**A search over strain along [1-100] under uniaxial stress for a target Fermi velocity of Ti2CN (R-3m)**

The question here is which strain along [1-100] under uniaxial stress gives Ti2CN (R-3m) a Fermi velocity of 5.733 ×10⁵ m/s, within 0.007 ×10⁵ m/s. We calculate the Fermi velocity with PBE, using VASP 6.6.1. For this question, the available settings are 0, +1.5, +3 and +4.5 %, and we cannot compute any values in between.

At +1.5 %, our first run yields 5.806 ×10⁵ m/s.

We are above the target but cannot yet tell which way to go, so we run at +3 % as well. This gives 5.760 ×10⁵ m/s.

The last two runs suggest, by a straight line, that the target lies at about +3.9 %. We therefore run at +4.5 %, the closest available choice, and get 5.737 ×10⁵ m/s.

This meets the target of 5.733 ×10⁵ m/s within the tolerance, and the search finishes after three runs.